**Tuning the density of TaNbC2 (P-6) by varying the pressure**

For TaNbC2 (P-6), the pressure was varied to bring the density to 10.46 g/cm³, within 0.02 g/cm³. Each run was an AM05 calculation in SIESTA 5.4.2. Runs were possible only at the settings 0, 2.5, 5, 7.5 and 10 GPa, so the calculations were limited to these values.

I started at 0 GPa, which gave 10.36 g/cm³. At this point the value was too low. From physics, pressure raises the density. Following this, 2.5 GPa was run next and gave 10.46 g/cm³. Since this lay within the tolerance, no further runs were needed, and two runs had been made in total.